### Matching a set Debye temperature among crystals of three elements

This search covers 10 crystals of three elements. It seeks a Debye temperature of 491 K (tolerance 20 K) and calculates it with PBEsol in the unnamed plane-wave code for one candidate at a time.

The mean atomic mass of each candidate is already known:

```
candidate         mean atomic mass (u)
Mg6Se5S (P-62m)                     48
ZrTiC2 (P4/mmm)                     41
TaNb3N4 (P-6m2)                     64
HfTaC2 (P-3m1)                      96
HfTi3Se8 (P1)                       79
Sc2AsO (R-3m)                       45
YPd2Si2 (I4/mmm)                    72
Sn3SeS2 (P-3m1)                     83
GaAlN2 (P3m1)                       31
Al2In3P5 (I-4m2)                    55
```

Guide for crystals of three elements, from earlier results: a higher mean atomic mass mostly comes with a lower Debye temperature. The search starts with YPd2Si2, which gives 374 K. Too low. Next comes Al2In3P5, with a lower mean atomic mass of 55 u, giving 355 K. Against the rule of thumb, Al2In3P5 moved the result away from the target, so mean atomic mass alone does not decide. The search continues. To bring the value up, ZrTiC2 follows, whose mean atomic mass of 41 u is lower. Result: 793 K. The last two results, on a straight line, call for a mean atomic mass near 51 u. Mg6Se5S comes closest with 48 u and gives 370 K. A linear estimate gives a mean atomic mass of about 46 u. The closest remaining candidate is Sc2AsO, at 45 u, with 492 K. That matches the target of 491 K, so this is the crystal sought. The search ends after five runs.